We look for the pressure at which Cu7Ag (P-6m2) has a lattice parameter c of 7.1900 Å. A deviation of up to 0.0100 Å is accepted. Each run is an EAM calculation with LAMMPS. The list of possible settings is fixed: 0, 3, 6, 9 and 12 GPa. Runs at other settings are not possible.

Starting point: 0 GPa. This gives 7.3801 Å. So far the result is too high. From physics, pressure usually shortens the lattice parameters. The next setting is chosen on the side this points to. 3 GPa gives 7.3224 Å. A linear estimate from the last two points puts the target near 9.9 GPa. We run 9 GPa, the closest setting. It gives 7.2256 Å. From a linear estimate, the target lies at about 11.2 GPa. We pick 12 GPa, the nearest available setting, and get 7.1844 Å. This value is close enough to the target of 7.1900 Å. The search took four runs.